# Matching a wanted maximum zone-centre phonon frequency without LO shift among crystals that contain indium

The search covers 11 crystals that contain indium, looking for one with a maximum zone-centre phonon frequency without LO shift of 129.45 cm⁻¹, within 20.00 cm⁻¹. Each candidate is calculated separately with PBE in CP2K.

Earlier calculations give the volume per atom of each candidate, as listed below.

| candidate | structure | volume per atom (Å³) |
|---|---|---|
| ScInPN | P3m1 | 19.913 |
| Ga2InSbP2 | Imm2 | 25.639 |
| GaIn3Sb2P2 | Cmm2 | 29.957 |
| AlInO3 | R3c | 10.591 |
| Sc2AlInN4 | I4/mmm | 11.264 |
| In3Te4 | Fd-3m | 35.835 |
| InBSbP | R3m | 22.569 |
| InBSb2 | P-4m2 | 26.880 |
| InCuSe2 | C2/m | 21.056 |
| SrIn2Si2 | I4/mmm | 25.200 |
| AlGaInSb3 | P3m1 | 32.477 |

Earlier results for crystals that contain indium show that those with a larger volume per atom mostly have a lower maximum zone-centre phonon frequency without LO shift. This guides the choice of the next candidate.

The first candidate is Sc2AlInN4, with a maximum zone-centre phonon frequency without LO shift of 547.62 cm⁻¹. Since the result is too high, the search turns to GaIn3Sb2P2, whose volume per atom is larger at 29.957 Å³. Its result is 287.63 cm⁻¹. That is too high, so the next candidate should have a larger volume per atom: In3Te4, at 35.835 Å³. It gives 135.30 cm⁻¹. That is close enough to the target to end the search, after three runs, with this crystal.